Among 14 crystals that contain gallium, I searched for a maximum zone-centre phonon frequency without LO shift of 296.80 cm⁻¹ within 20.00 cm⁻¹, running PET-MAD-S 1.6 in UPET for one candidate at a time.

The bulk modulus of each candidate is known from earlier calculations:

```
candidate    structure  bulk modulus (GPa)
AlGa3SbP3         Amm2                  69
Al3GaB2P6           Cm                  98
Al2Ga4SbAs5         Pm                  61
GaIn4Bi5           R3m                  35
Ga2InBi2As       I-4m2                  44
ScAlGa2N4        P-42m                 179
AlGa4Sb5           R3m                  49
GaAs2N3             Pm                  48
ZnGaAgSe3           Cm                  55
GaInSb2          P-4m2                  44
GaIn2P3          I-4m2                  69
Al2GaSb3          P3m1                  50
Sc3AlGa2N6        C2/m                 212
AlGa2SbAs2        Imm2                  60
```

Among crystals that contain gallium, a higher bulk modulus has mostly gone with a higher maximum zone-centre phonon frequency without LO shift in earlier results, so the search uses that.

Starting with Al2Ga4SbAs5, the maximum zone-centre phonon frequency without LO shift comes out as 368.73 cm⁻¹. That is above target. Next is GaInSb2, with a lower bulk modulus of 44 GPa. Result: 203.41 cm⁻¹. A linear estimate through the last two runs gives about 54 GPa in bulk modulus. The closest candidate not yet run is ZnGaAgSe3, at 55 GPa. It gives 257.63 cm⁻¹. Linear estimate from the last two points: bulk modulus about 63 GPa. Nearest candidate left: AlGa2SbAs2 at 60 GPa. Result: 354.84 cm⁻¹. Nothing found. Going by the data collected and the rule the search follows, the window for bulk modulus is 55 GPa to 60 GPa, and no remaining candidate sits inside it. The nearest value came from ZnGaAgSe3: 257.63 cm⁻¹.